Let's find the thickness of a film with (010) faces at which the mean nearest-neighbour distance of Ir5Ru (C2/m) hits 2.620 Å, within 0.004 Å. We use the unnamed code with LDA for each run. Keep in mind that runs are possible only at 4, 8.1, 12.1 and 16.2 Å, and at no other setting.

At 4 Å, our first calculation comes out at 2.523 Å.

Starting at the edge of the available settings gave a value below what we want. Nothing lies past that edge, so the search can only continue inward, with 8.1 Å. That run gives 2.581 Å.

We keep going in the same direction, to 16.2 Å, since the last step didn't reach the target. The result is 2.619 Å.

That is within the tolerance, and the search stops after three runs.